Which pressure brings the lattice parameter b of In4SeS5 (C2) to 6.665 Å within 0.005 Å? Runs with PBE in SIESTA answer this. Calculations exist for 0, 1, 2 and 4 GPa and for no other settings.

We start at 0 GPa. The result is 6.763 Å. So far the result is too high. We know that pressure usually shortens the lattice parameters. This points to 1 GPa, which gives 6.736 Å. A straight line through the last two points gives about 3.6 GPa. The nearest available setting is 4 GPa. It yields 6.665 Å. This is within the tolerance, so the search ends.